Screening crystals that contain aluminium for a target band gap

Here the question is which crystal among 14 crystals that contain aluminium reaches a band gap of 3.211 eV, within 0.200 eV. We calculate the band gap candidate by candidate with mBJ in VASP. The structures entering these calculations come from an earlier relaxation with r2SCAN. Below you find the mean atomic mass of each candidate, taken as known before the search starts.

```
candidate           mean atomic mass (u)
GaAlAs2 (P-4m2)                     61.6
YAlIn2N4 (Pmm2)                     50.2
YSc2AlO6 (P-6m2)                    30.2
Al6Sb3As2P (Pm)                     59.0
LiAlS2 (I-42d)                      24.5
TaAlO4 (Cmmm)                       45.3
LaScAl2O6 (P4/mmm)                  33.4
AlIn4SbAs4 (Cm)                     90.8
AlGa7N8 (Cm)                        39.2
LaLuAl2O6 (P2_1/c)                  46.4
AlGa6InN8 (Cm)                      42.0
RbAlSiO4 (P6_3)                     29.2
Al2Sn2O7 (C2/m)                     36.7
AlGaCdS4 (I-4)                      48.2
```

Since earlier results for crystals that contain aluminium show that those with a higher mean atomic mass mostly have a smaller band gap, we let the mean atomic mass guide our choice.

1. We begin the search with LiAlS2, obtaining a band gap of 4.932 eV.
2. The result lies above the target. Following the rule of thumb, we pick a crystal whose mean atomic mass is higher, namely AlGa6InN8 (42.0 u), and obtain 2.583 eV.
3. From the last two results, a linear estimate gives a mean atomic mass of roughly 37.3 u. Among the candidates left, Al2Sn2O7 is nearest with 36.7 u. The result is 3.672 eV.
4. A straight line through the last two results puts the target at a mean atomic mass of about 38.9 u. Of the candidates left, AlGa7N8 is closest, at 39.2 u. It gives 3.297 eV.

With this result the search is over, because this crystal is the one being sought.